## How shear strain between [001] and [100] controls the band gap of HfO2 (P4_2/nmc)

At what shear strain between [001] and [100] does the band gap of HfO2 (P4_2/nmc) reach 6.50 eV, within 0.01 eV? Calculations with HSE06@PBE in GPAW answer this. Structure relaxation was done separately, with PBEsol. The choice of settings is fixed. Calculations can be done at 0, +1.5, +3 and +4.5 %, and at no other values.

We start at 0 %. The result is 6.46 eV.
The first run used the setting at one end of the range. Its result was too low. Only settings on one side remain, so +1.5 % comes next. It gives 6.47 eV.
That step went the right way, but not far enough. So +3 %, further on, comes next. It gives 6.49 eV.
The result matches 6.50 eV within the tolerance. We stop here.